Tuning the uniaxial stress of Cd3Te2Se (Cm) by strain along [001] under uniaxial stress

The aim is to find the strain along [001] under uniaxial stress that brings the uniaxial stress of Cd3Te2Se (Cm) to 0.25 GPa, to within 0.02 GPa. Calculations use PBEsol in VASP. Runs can only be done at -1, -0.5, +0.5 and +1 %.

Starting at +0.5 %, the calculation yields 0.12 GPa.

The value so far is too low. Since more stretching needs more tensile stress, the next run uses +1 %, which gives 0.24 GPa. This lies within the tolerance of the target, so the search ends after two runs.